# Controlling the lattice parameter a of CoNi2Ru2Si10 (R3m) through the pressure

The question addressed here was at which pressure the lattice parameter a of CoNi2Ru2Si10 (R3m) would equal 3.81 Å to within 0.01 Å. It was answered with MACE-MPA-0 calculations in MACE. The grid of settings comprised 0, 4, 8 and 12 GPa only.

The search began at 0 GPa, where the value was 3.88 Å. The run so far had given a value that was too high. The next setting, 8 GPa, was taken on the side indicated because pressure usually shortens the lattice parameters. It yielded 3.81 Å. This lay close enough to the target of 3.81 Å, and the search stopped after two runs.